### Searching films that contain oxygen for a target ionisation energy

Among 16 films that contain oxygen, one with an ionisation energy of 6.509 eV, within 0.200 eV, is sought. Candidates are calculated one at a time with r2SCAN in VASP 6.6.1.

Earlier calculations give the band gap of each candidate, as listed below.

\begin{tabular}{lrrr}
\hline
candidate & crystal structure & film & band gap (eV) \\
\hline
Sr2ZrTiO6(100) & I4/m & 5.6 Å & 4.07 \\
MgSb2O6(100) & P4\_2/mnm & 7.1 Å & 2.33 \\
Cs2O(11-20) & R-3m & 6.2 Å & 1.10 \\
In2O3(100) & C2/m & 5.8 Å & 1.24 \\
ScNbO4(001) & P2/c & 5.1 Å & 3.25 \\
SrZrO2(11-20) & R3m & 5.5 Å & 0.17 \\
MgZn2O3(010) & Imm2 & 4.8 Å & 2.30 \\
V2Mn2O7(010) & C2/m & 12.8 Å & 0.69 \\
Ba2TaBiO6(010) & C2/m & 6.1 Å & 3.41 \\
Ta2O5(010) & Cmmm & 19.5 Å & 1.38 \\
HfSiO4(110) & I4\_1/amd & 9.3 Å & 5.10 \\
PbSbAsO6(11-20) & P312 & 5.2 Å & 3.52 \\
Nb2O5(010) & Pmmn & 13.0 Å & 1.72 \\
Na3PN2O6(010) & Imm2 & 5.2 Å & 2.93 \\
SrBi2O6(11-20) & P-31m & 11.1 Å & 1.29 \\
Sc2O3(0001) & P-3m1 & 16.7 Å & 4.16 \\
\hline
\end{tabular}

The choice rests on earlier results for films that contain oxygen, in which a larger band gap mostly comes with a higher ionisation energy.

SrBi2O6(11-20) comes first. Its ionisation energy is 7.250 eV. That lies above the target. Choosing a smaller band gap leads to V2Mn2O7(010), at 0.69 eV, which gives 5.230 eV. Linear estimate from the last two results: a band gap of about 1.07 eV. The closest remaining candidate is Cs2O(11-20), at 1.10 eV, giving 2.308 eV. The result for Cs2O(11-20) moved away from the target, against the rule of thumb, so band gap is not all that counts. The search goes on. Since the value is too low, In2O3(100) follows, with its larger band gap of 1.24 eV. The result is 6.494 eV. It is therefore the crystal that was sought, and no further candidates need checking.